Which of these 9 crystals of space group P4/nmm has a band gap of 0.92 eV, within 0.05 eV? We find out by calculating band gap for one candidate after another with LDA in ABINIT.

What we do know up front is the mean atomic mass of every candidate:

```
candidate,mean atomic mass (u)
HfAu,188
HfAg,143
LiBeAs,30
LiBeSb,46
LiZnN,29
KCdAs,75
LiBeP,16
KCdBi,120
BaIF,94
```

Looking at earlier results for crystals of space group P4/nmm, we see that a higher mean atomic mass usually comes with a smaller band gap. That tells us where to look.

We start with LiBeSb, and its band gap comes out at 0.66 eV.

This is too low. A crystal with a lower mean atomic mass is next. This is LiBeAs, with a mean atomic mass of 30 u. It gives 0.93 eV.

That matches the target of 0.92 eV within the tolerance, so this crystal is the one we wanted.